For VF2 (rutile) we are looking for the biaxial strain in the (001) plane that gives a minimum optical phonon frequency of 75.2 cm⁻¹, with a tolerance of 1.0 cm⁻¹. The calculations use MACE-MPA-0 in MACE. The settings we can run are -1, -0.5, 0, +0.5 and +1 %, and those are the only ones available to us.

At 0 %, our first calculation comes out at 67.5 cm⁻¹. The result is too low, and we need a second point to know which way to move. At +0.5 % we get 72.2 cm⁻¹. From the last two runs, a linear estimate says about +0.82 %. We go to +1 %, as close as we can get, and the result is 75.9 cm⁻¹. That is within the tolerance, and the search stops after three runs.